Locating the strain along [11-20] under uniaxial stress at which Mg3Zn3SeS5 (P3m1) attains a given minimum direct gap

We sought the strain along [11-20] under uniaxial stress at which the minimum direct gap of Mg3Zn3SeS5 (P3m1) reaches 2.836 eV to within 0.007 eV, using HSE06@PBE calculations in GPAW 26.7.0. Prior to these calculations, all structures were relaxed with r2SCAN. Runs are available at -2.25, -1.5, -0.75 and 0 % and at no other settings.

The search started at 0 %, where the value obtained was 2.882 eV. An extreme setting was used for the first run, and its value exceeded the target. The remaining candidates therefore all lay to one side of it. Moving to -1.5 % gave 2.818 eV.

The last two results, joined by a straight line, point to about -1.08 %. A calculation at the nearest available setting, -0.75 %, gave 2.852 eV. Although the target of 2.836 eV is bracketed by the results for -1.5 % and -0.75 %, two neighbouring settings, neither lies within the tolerance, so the search stops without a match. The closest result is 2.852 eV, obtained with -0.75 %. Interpolating linearly, the target would be reached at roughly -1.10 %.